The goal is to find, among 15 crystals of space group Pnma, one with a mean nearest-neighbour distance of 2.10 Å ± 0.04 Å. Each candidate is calculated with PBEsol in VASP.

The mean atomic mass is available for each candidate beforehand:

\begin{tabular}{lr}
\hline
candidate & mean atomic mass (u) \\
\hline
Gd2Se2O & 97.7 \\
CdBiS2Cl & 84.2 \\
Y2Se2O & 70.4 \\
LaInSe3 & 98.1 \\
ScCoSi & 44.0 \\
LiTa2O5 & 56.1 \\
PbF2 & 81.7 \\
MnCoP & 48.3 \\
FeP & 43.4 \\
NaZnF3 & 29.1 \\
LiV2O5 & 23.6 \\
YGaO3 & 41.3 \\
LaGe & 105.8 \\
Mg2Ge & 40.4 \\
Sr2Si & 67.8 \\
\hline
\end{tabular}

The choice of candidate follows a trend seen in earlier results for crystals of space group Pnma: a higher mean atomic mass mostly comes with a larger mean nearest-neighbour distance.

The search begins with LaGe, whose mean nearest-neighbour distance is 2.89 Å. That is too high, so a crystal with a lower mean atomic mass comes next: MnCoP, with a mean atomic mass of 48.3 u. It gives 2.23 Å. A straight line through the last two results puts the target at a mean atomic mass of about 37.0 u. Of the remaining candidates, Mg2Ge comes nearest (40.4 u) and gives 2.71 Å. For Mg2Ge, the result moved the wrong way. The mean atomic mass is evidently not the only factor. Since the value is too high, we choose LiV2O5, whose mean atomic mass is lower at 23.6 u. The result is 1.74 Å. A straight line through the two latest results suggests a mean atomic mass of about 29.8 u. The next run is for NaZnF3, at 29.1 u, and gives 2.08 Å. It is the crystal that was looked for, found after five runs.